The question here is which strain along [010] under uniaxial stress gives Ba4Ti3O10 (Cmce) a density of 6.05 g/cm³, within 0.01 g/cm³. It is answered by a series of PBEsol calculations in VASP 6.6.1. Calculations are available only at the settings -2.4, -1.2, 0, +1.2 and +2.4 %.

A first calculation at 0 % gives a value of 6.14 g/cm³. At this stage the value was too high. It is known that stretching a crystal usually lowers its density. The search therefore turned to +2.4 %, and the result was 6.05 g/cm³. This meets the target of 6.05 g/cm³ within the tolerance, and the search concludes after two runs.